At which share of Zn replaced by Mg does the band gap of ZnSiN2 (Pna2_1) reach 3.438 eV, within 0.010 eV? Calculations with PBEsol in GPAW should answer this. The choice is limited to 0, 25, 50, 75 and 100 %. Settings in between can't be run.

We start at 75 % and get 3.713 eV. That is too high. One run alone does not tell which way to go, so the next is at 50 %. It gives 3.501 eV. That step went the right way but not far enough, so the next run is further on, at 0 %. It gives 3.401 eV. A straight line through the last two runs reaches the target at about 19 %. The nearest available setting is 25 %, which gives 3.434 eV. Close enough to the target of 3.438 eV. The search ends after four runs.